The aim is to find which of 8 crystals with the rock-salt structure has a transverse speed of sound of 2.82 km/s, within 0.02 km/s. The transverse speed of sound is calculated for one candidate at a time with PBEsol in GPAW.

Earlier calculations give the mean nearest-neighbour distance for every candidate, as shown in the following table.

```
candidate,mean nearest-neighbour distance (Å)
NaCl,2.794
TaGe,2.603
BaO,2.759
NiO,2.059
NbGe,2.599
WC,2.173
InAs,2.821
InP,2.727
```

The candidates are crystals with the rock-salt structure. For such crystals with the rock-salt structure, earlier results link a larger mean nearest-neighbour distance with a lower transverse speed of sound in most cases. The choice relies on this link.

The first candidate is BaO, with a transverse speed of sound of 2.57 km/s. The result is too low, so the next candidate has a smaller mean nearest-neighbour distance: NbGe, at 2.599 Å. It gives 2.71 km/s. Below target. Next is WC, chosen for its smaller mean nearest-neighbour distance (2.173 Å), with the result 3.36 km/s. No remaining candidate has a mean nearest-neighbour distance between 2.173 Å and 2.599 Å, which is where the results and the search rule place the wanted crystal. The search therefore ends without a match after three runs. Of the crystals computed, NbGe came closest, with 2.71 km/s.